The goal is a bulk modulus of 82 GPa, within 2 GPa, among 10 crystals with the cubic perovskite structure that contain oxygen. We calculate candidates one by one with PET-OMat-S in UPET.

The following table gives the volume per atom of the candidates, taken from earlier calculations.

| candidate | volume per atom (Å³) |
|---|---|
| RbBiO3 | 16.334 |
| SrSnO3 | 13.908 |
| SrHfO3 | 14.173 |
| NaTaO3 | 12.604 |
| TaAgO3 | 12.774 |
| HfPbO3 | 14.325 |
| SrZrO3 | 14.539 |
| BaNbO3 | 14.316 |
| ScTiO3 | 11.410 |
| SrMoO3 | 13.446 |

We choose candidates using a trend from earlier results for crystals with the cubic perovskite structure that contain oxygen: where the volume per atom is larger, the bulk modulus is mostly lower.

Our first calculation, for SrSnO3, yields 142 GPa.

We need a lower result, so we take RbBiO3, with a larger volume per atom of 16.334 Å³. The calculation gives 82 GPa.

The search therefore ends with this crystal as the one we are looking for.